Search over 10 crystals that contain lutetium for a minimum direct gap of 3.5 eV, within 0.1 eV. Method: LAK. Program: VASP. One candidate per run. Candidates and their known mean atomic mass:

```
candidate  structure  mean atomic mass (u)
LuGaO3      P6_3/mmc                  58.5
LaLuAl2O6        R32                  46.4
Lu2NbAlO7         Cm                  52.9
La2LuAlO6       C2/m                  57.6
LuSc2AlO6      P-6m2                  38.8
LuNbO4         P-4m2                  55.3
LuN        rock salt                  94.5
LuTaO4          P2/c                  70.0
Lu2ScInN4      I-4m2                  70.7
LuSiO           R-3m                  73.0
```

For crystals that contain lutetium, earlier results indicate that the minimum direct gap is mostly smaller where the mean atomic mass is higher. The search uses this to decide which candidate to try.

Run 1 is Lu2ScInN4. Its minimum direct gap comes out as 1.3 eV.

Below the target. A lower mean atomic mass is needed, so LaLuAl2O6 comes next, with 46.4 u. Its result is 5.6 eV.

A straight line through the last two points meets the target near a mean atomic mass of 58.3 u. Among those left, LuGaO3 is nearest with 58.5 u. Its result is 3.4 eV.

That matches 3.5 eV. Search done after three runs.